We search 11 crystals that contain zinc for one with a band gap of 4.820 eV, within 0.060 eV, and calculate the band gap with PBEsol in GPAW for one candidate at a time.

Earlier calculations provide the mean nearest-neighbour distance of each candidate, listed below.

<table>
<tr><th>candidate</th><th>mean nearest-neighbour distance (Å)</th></tr>
<tr><td>Cu2ZnSnS4 (I-42m)</td><td>2.3047</td></tr>
<tr><td>ZnAg2O4 (I4_1/a)</td><td>2.0034</td></tr>
<tr><td>MnZnSe2 (Cm)</td><td>2.4379</td></tr>
<tr><td>HfZn2PbO6 (R3)</td><td>2.0209</td></tr>
<tr><td>MgZnHF3 (Cmcm)</td><td>1.8553</td></tr>
<tr><td>Zn3Pt3Sb2 (Pmm2)</td><td>2.6270</td></tr>
<tr><td>ZnAu (CsCl type)</td><td>2.7142</td></tr>
<tr><td>MnZnTe2 (R-3m)</td><td>2.7735</td></tr>
<tr><td>Zn2AlCuTe4 (Ama2)</td><td>2.5617</td></tr>
<tr><td>MgZnTe2 (Cm)</td><td>2.6686</td></tr>
<tr><td>ZnHg3Te2S2 (P3m1)</td><td>2.5345</td></tr>
</table>

Earlier results for crystals that contain zinc show that those with a larger mean nearest-neighbour distance mostly have a smaller band gap, and this guides the choice. For Zn2AlCuTe4, the first candidate, we get 0.655 eV. The result is too low, so we move to a crystal with a smaller mean nearest-neighbour distance: MgZnHF3, with 1.8553 Å. It gives 4.849 eV. After two runs, MgZnHF3 gives 4.849 eV and meets the target.